### The biaxial strain in the (0001) plane at which Hg2SeS (P3m1) reaches a target maximum zone-centre phonon frequency without LO shift

For Hg2SeS (P3m1), we search for the biaxial strain in the (0001) plane at which the maximum zone-centre phonon frequency without LO shift equals 268 cm⁻¹ within 1 cm⁻¹. All runs use WC in SIESTA. Runs are possible at -3, -2, -1 and 0 %, and at no other setting.

We begin with -2 %. The result is 263 cm⁻¹. Since the value is too low and the direction unknown, we add a run at -3 %. It returns 268 cm⁻¹. The result meets the target 268 cm⁻¹ within the tolerance, and we stop here after two runs.